# A target electron affinity among films that contain arsenic

I searched 8 films that contain arsenic for an electron affinity of 4.343 eV, allowing 0.020 eV either way, calculating one candidate at a time with PBE in the unnamed code. Here are the candidates with their band gap, as found in earlier calculations:

```
candidate             crystal structure                     film  band gap (eV)
AlGaAsN(11-20)                     P3m1                    9.0 Å            0.1
Al5Ga5In5Sb6As9(010)                  –  10 Å, Sb at the surface            0.3
Ga2In3As2P3(010)                     Cm                    8.3 Å            1.2
GaIn5As6(010)                        Cm                   13.0 Å            0.5
Ga2AsN(11-20)                       R3m                    7.3 Å            0.5
Al2BiAs(11-20)                     P3m1                    6.4 Å            0.3
Sb2As2Te3S3(010)                   C2/m                    4.0 Å            1.5
Al2Ga2Sb3As(11-20)                  R3m                    4.3 Å            1.4
```

For films that contain arsenic, the earlier data suggest a pattern: the band gap and the electron affinity mostly move in opposite directions. So when I needed a smaller electron affinity, I looked at candidates with a larger band gap.

First I calculated Ga2In3As2P3(010) and got 3.928 eV. To bring the value up, I turned to a crystal with a smaller band gap. That was GaIn5As6(010), at 0.5 eV, which gave 4.334 eV. Since this result is within the tolerance, I stopped here. This is the crystal the search was for.